On locating a prescribed band gap among crystals of four elements

The following question is considered: which of 11 crystals of four elements has a band gap of 0.9 eV, within 0.1 eV? The band gap is obtained with G0W0@PBEsol in VASP, one candidate after another. Relaxation of the crystal structures had been carried out with PBEsol before the present calculations were made.

Values of the mean atomic mass, known beforehand for every candidate, are collected in the following table.

```
candidate            mean atomic mass (u)
MgCd3Se2S2 (P3m1)                   72.95
ZnCdHgTe3 (Imm2)                   126.86
MgHgTeSe (R3m)                     107.87
Ba2NbInO6 (P4/mmm)                  57.84
AlGa2SbP2 (I-4m2)                   58.36
GaBPN (P3m1)                        31.38
LiLaTi2O6 (P4/mmm)                  33.76
Be3CdSe3S (R3m)                     51.05
Rb2InAgF6 (Fm-3m)                   50.76
RbKTiCl6 (F-43m)                    42.79
Hf3TiNi4Si4 (P-43m)                 77.54
```

The selection makes use of the observation, from earlier results for crystals of four elements, that a higher mean atomic mass is mostly accompanied by a smaller band gap.

The first candidate is AlGa2SbP2, for which a band gap of 1.2 eV is obtained.

The value is too high. The next candidate is therefore MgCd3Se2S2, whose mean atomic mass is higher, at 72.95 u, and for which 1.8 eV is obtained.

The calculation for MgCd3Se2S2 leads away from the target, contrary to the rule of thumb. Other factors besides the mean atomic mass must be involved, and the search is resumed. To lower the result, a crystal with a higher mean atomic mass is required, and Hf3TiNi4Si4, with 77.54 u, is selected. It gives 1.1 eV.

A crystal with a higher mean atomic mass is needed because the last value is too high. The choice falls on MgHgTeSe (mean atomic mass 107.87 u), which gives 0.8 eV.

The result lies within the tolerance of the target, so this is the crystal that was looked for, and the search is concluded after four runs.